The task is to find the thickness of a film with (100) faces at which WO3 (P4/ncc) has a minimum direct gap of 1.1 eV. A deviation of 0.1 eV is allowed. Each run uses PBEsol in the unnamed code. The calculations can be done only at 5.2, 7.9, 10.5 and 13.1 Å.

A first run at 7.9 Å gives 1.9 eV.

We are above the target. With one run, the trend is unknown. The next run is at 13.1 Å and gives 1.1 eV.

At 13.1 Å, the result is 1.1 eV. This lies within the tolerance. The search ends after two runs.